Target: a minimum direct gap of 0.713 eV, within 0.070 eV, among 15 crystals that contain cadmium. Candidates were calculated one by one with r2SCAN+D3(BJ) in GPAW 26.7.0. Before the calculations, the structures were relaxed using PBEsol.

Known values of the mean atomic mass for the candidates are as follows.

```
candidate   structure  mean atomic mass (u)
CdS          wurtzite                 72.23
ZnCdO2           P3m1                 52.45
CdHgSeS          P3m1                106.01
ZnCd2SeS2       I-4m2                 72.22
Ga3InCd2O8       R-3m                 48.34
ZnCdSn2O6          R3                 51.12
Cd3Hg3Se5S       P3m1                113.83
CdP2           Pna2_1                 58.12
SrCd2As2        P-3m1                 92.46
AlCdSbS4          I-4                 55.63
Be3Cd3Se5S       P3m1                 65.93
CdZnS2           P3m1                 60.48
ZnCd3S4         P-4m2                 66.36
CdTe         wurtzite                120.00
CdHgS2         P6_3mc                 94.28
```

Among earlier results for crystals that contain cadmium, those with a higher mean atomic mass mostly have a smaller minimum direct gap, which guides the choice here.

1. Starting with ZnCd2SeS2, we obtain 1.556 eV.
2. Too high. A higher mean atomic mass should help, so CdHgSeS (106.01 u) comes next, giving 0.323 eV.
3. From the last two runs, a linear estimate points to a mean atomic mass of about 95.32 u. CdHgS2, with 94.28 u, is closest among the rest and yields 0.628 eV.
4. The last two results, taken on a straight line, point to a mean atomic mass near 91.01 u. Next is SrCd2As2, closest at 92.46 u. It gives 0.759 eV.

That identifies the crystal sought, and no further candidates are needed.